**A target longitudinal speed of sound among crystals that contain lead**

We look among 13 crystals that contain lead for one whose longitudinal speed of sound is 3.727 km/s, to within 0.080 km/s. Each candidate is calculated separately with PBEsol in the unnamed code.

Earlier calculations give the mean nearest-neighbour distance for each candidate, as follows.

```
candidate            mean nearest-neighbour distance (Å)
Pb8Te4Se3S (I4/mmm)                                 3.11
Ba4PbO5 (I4/m)                                      2.68
Ge7Pb (Pmm2)                                        2.49
InRuPb (Imma)                                       2.78
SrAl3Ge3Pb2H3 (R3)                                  2.11
Ge11Pb3 (R3m)                                       2.53
PdPb (NiAs type)                                    2.78
AuPb (NiAs type)                                    2.88
MgPbO3 (R3c)                                        2.08
CdPbO3 (R-3)                                        2.17
Pb2TeSe (Pmmm)                                      3.09
ScVPb2O6 (Amm2)                                     1.95
TiNi4PbO8 (F-43m)                                   1.95
```

Earlier results for crystals that contain lead show that those with a larger mean nearest-neighbour distance mostly have a lower longitudinal speed of sound. That guides the choice here.

1. The first run, for MgPbO3, gives 5.325 km/s.
2. Since that is too high, we pick a crystal with a larger mean nearest-neighbour distance, namely AuPb at 2.88 Å. It gives 2.681 km/s.
3. The last two results, on a straight line, point to a mean nearest-neighbour distance of about 2.56 Å. Ge11Pb3 is closest with 2.53 Å and gives 3.768 km/s.

This is the crystal that was sought, with a value matching 3.727 km/s.